Which of 11 crystals that contain selenium has a minimum direct gap of 0.6 eV, within 0.1 eV? Candidates were calculated one at a time using HSE06 in VASP 6.6.1. Structural relaxation had been done separately, with r2SCAN+D3(BJ). The mean atomic mass was known for each candidate in advance:

```
candidate,structure,mean atomic mass (u)
Ga2In2TeSe3,P3m1,92
Sb4Te3Se2S,Cm,106
ZrSeS,P-3m1,67
WMoSeS3,P3m1,76
Ga4TeSeS2,P3m1,69
SnSeS,Pm,77
Mo2Se3S,Pmn2_1,77
Al4TeSeS2,P3m1,47
Sb2Te2Se,R3m,116
Sb4Te5Se,Cm,120
In4TeSeS2,P3m1,91
```

The choice was guided by earlier results for crystals that contain selenium, among which a higher mean atomic mass mostly went with a smaller minimum direct gap.

The search started with Mo2Se3S, which gave 1.7 eV. Too high. The next candidate, Sb4Te5Se, had a higher mean atomic mass (120 u) and gave 0.4 eV. A linear estimate from the last two results placed the target near a mean atomic mass of 113 u. The closest remaining candidate, Sb2Te2Se at 116 u, returned 0.6 eV. This crystal matched the requirement, and the search ended after three runs.